**Finding the biaxial strain in the (100) plane that gives Fe2PbAs2H2O10 (C2/m) the wanted density**

We want to find the biaxial strain in the (100) plane at which Fe2PbAs2H2O10 (C2/m) has a density of 5.25 g/cm³, within 0.01 g/cm³. The runs are done with PBE in VASP 6.6.1. Keep in mind that calculations are available only at -3, -2, -1 and 0 %, so the answer has to be one of these settings.

At 0 %, the first calculation yields 5.11 g/cm³.

So far the result is too low. Recall that stretching a crystal usually lowers its density. Following that, we try -2 % next and obtain 5.25 g/cm³. That is within the tolerance, which ends the search after two runs.